Among 8 crystals of space group C2/m that contain nitrogen, we look for one with a band gap of 3.08 eV, to within 0.06 eV. Candidates are calculated one after another with HSE06@PBE in GPAW 26.7.0. Before these calculations, all structures were relaxed with a different method, PBEsol.

The table below lists the mean atomic mass of every candidate, known beforehand.

| candidate | mean atomic mass (u) |
|---|---|
| YInN2 | 57.9 |
| Lu3InN4 | 87.0 |
| SiGe3Sn2N8 | 42.5 |
| Al3InN4 | 31.5 |
| Bi4BrNO4 | 99.4 |
| Bi4INO4 | 104.1 |
| Zn3Si2GeN6 | 34.1 |
| AlIn3N4 | 53.4 |

Guide for the search: in earlier results for crystals of space group C2/m that contain nitrogen, a higher mean atomic mass mostly came with a smaller band gap. Starting with Lu3InN4, the band gap comes out as 2.17 eV. The value falls short of the target. A crystal with a lower mean atomic mass is next, AlIn3N4 with 53.4 u, and it gives 1.62 eV. The result for AlIn3N4 moved away from the target, against the rule of thumb. So the mean atomic mass is not all that counts, and the search goes on. Since the value is below the target, Al3InN4 is chosen for its lower mean atomic mass of 31.5 u. Its result is 3.05 eV. This is the crystal sought. It was found after three runs.